Which of these 12 crystals of space group R3m has an elastic constant C11 of 108 GPa, within 10 GPa? We'll check them one by one, using MACE-MPA-0 in MACE 0.3.16. The table below shows the volume per atom for each candidate. We have these from earlier calculations.

```
candidate    volume per atom (Å³)
GaInSbAs                   30.179
ScB4N5                      7.415
Ni2Pd2Rh3                  13.720
MgZnO2                     12.296
Cd2AgAuSb2                 24.692
Al4Ag3                     16.830
Ge4Sn                      25.606
V2MnCoP2                   13.235
CsRbCl2O6                  21.034
VCoNiSi3                   13.472
AlGa4P2N3                  14.690
Ga2In3Sb4As                32.373
```

For crystals of space group R3m, a larger volume per atom mostly goes with a lower elastic constant C11. That is what earlier results show. So it guides our choice.

We start with MgZnO2. Its elastic constant C11 comes out at 205 GPa.

Too high. So next we want a larger volume per atom. That's Al4Ag3, at 16.830 Å³. It gives 107 GPa.

That is within the tolerance of the target. So we have found it, after two runs.